We look for the crystal among 12 crystals that contain indium whose minimum direct gap is 1.153 eV, within 0.080 eV, and calculate the minimum direct gap of one candidate at a time with HSE06@PBE in GPAW 26.7.0. All calculations start from structures that PBEsol had already relaxed. The table below lists the mean atomic mass of each candidate, which is already known.

```
candidate    structure  mean atomic mass (u)
GaInB2N4          P3m1                  32.8
InAlSb2          P-4m2                  96.3
AlInSbP            R3m                  73.6
NbInS2O2          P2_1                  50.6
YAlIn2N4            Pm                  50.2
Al3Ga3InSb7         Cm                  89.8
LiInSe2         Pna2_1                  69.9
YAl2InN4            Cm                  39.2
In2GeSnO7           Cm                  48.5
AlIn2As3            Cc                  80.2
Al2InAsP2        I-4m2                  50.9
Zn3In2GeO8          Cm                  44.7
```

The choice follows a trend from earlier results for crystals that contain indium: those with a higher mean atomic mass mostly have a smaller minimum direct gap. For the first candidate, LiInSe2, the calculation gives 2.549 eV. Since the value is too high, the search moves to InAlSb2, whose mean atomic mass is higher at 96.3 u. Its result is 1.210 eV. This crystal fits the target of 1.153 eV, and the search concludes after two runs in total.